**TaNb2Ru3 (P4/mmm): density of states near the Fermi level against biaxial strain in the (100) plane**

For TaNb2Ru3 (P4/mmm), the density of states near the Fermi level is to be brought to 1.177 states/eV per atom within 0.007 states/eV per atom by choosing the biaxial strain in the (100) plane. Runs use PBE in VASP. The choice is restricted to -3.6, -2.4, -1.2 and 0 %.

Starting at 0 %, the value comes out at 1.028 states/eV per atom. The first run used the setting at one end of the range, and its value was too low. Only settings on one side remain, so -1.2 % is next. It gives 1.029 states/eV per atom. Right direction, too short a step. At -2.4 %, further on, the value is 1.076 states/eV per atom. That moved towards the target without reaching it, so the next run goes further, to -3.6 %. It gives 1.175 states/eV per atom. -3.6 % is the answer, with 1.175 states/eV per atom. In total the search used four runs.